This entry documents a search for the share of Ti replaced by Hf at which TiSi2 (Fddd) attains a lattice parameter b of 8.2602 Å (tolerance 0.0050 Å), using PBE in VASP. The search is restricted to the computed settings, namely 0, 8.33, 12.5 and 25 %.

At 8.33 %, the initial calculation yields 8.2922 Å.
Being too high, the result calls for a second run. With no direction known from one run, 25 % is chosen, giving 8.3670 Å.
On a straight line through the last two results, the target lies at approximately 1.2 %. At 0 %, the closest available setting, the value is 8.2617 Å.
The search therefore ends, having required three runs in total.